The aim is to find the biaxial strain in the (010) plane at which the density of TiTaSi4 (F222) comes to 6.588 g/cm³, within 0.020 g/cm³, using PET-OMat-S calculations in UPET 0.3.1. Calculations can be carried out only at the following settings: -2, -1, 0, +1 and +2 %.

The first run, at -2 %, gives 6.733 g/cm³.

So far the result is too high, and stretching a crystal usually lowers its density. This points to 0 % as the next setting, which yields 6.534 g/cm³.

From a linear estimate through the last two runs, the target lies near -0.5 %. The run at -1 %, the closest available, gives 6.634 g/cm³.

Results for the neighbouring settings -1 % and 0 % lie on either side of the target of 6.588 g/cm³, and both miss the tolerance. Closest is -1 %, which gives 6.634 g/cm³. A linear estimate between the two puts the target at about -0.5 %.

All runs described above are listed below in the order in which they were made.

| strain (%) | density (g/cm³) |
|---|---|
| -2 | 6.733 |
| 0 | 6.534 |
| -1 | 6.634 |